## Selection among crystals of space group P2 that contain oxygen by density

One of 11 crystals of space group P2 that contain oxygen is to be identified whose density comes to 3.326 g/cm³, within 0.100 g/cm³. The candidates are calculated in turn with r2SCAN in the unnamed code. The following table lists the candidates together with the mean atomic mass of each, already known.

```
candidate	mean atomic mass (u)
GaCuW2O8	52.41
ZrTi3O8	30.23
NaInW2O8	52.79
ZrSn3O8	47.95
MgHfTa2O8	57.72
MgTiTa2O8	46.84
MgZrTa2O8	50.45
SiGeSn2O8	38.84
Zr2Si3GeO12	29.52
HfTi2SnO8	43.41
HfSiO4	45.10
```

Earlier results for crystals of space group P2 that contain oxygen show that those with a higher mean atomic mass mostly have a higher density. This guides the choice of the next candidate.

Starting with ZrSn3O8, one obtains 6.613 g/cm³.

Too high a result calls for a lower mean atomic mass. The candidate Zr2Si3GeO12, at 29.52 u, gives 3.285 g/cm³.

This is the crystal that was looked for, and the search stops here.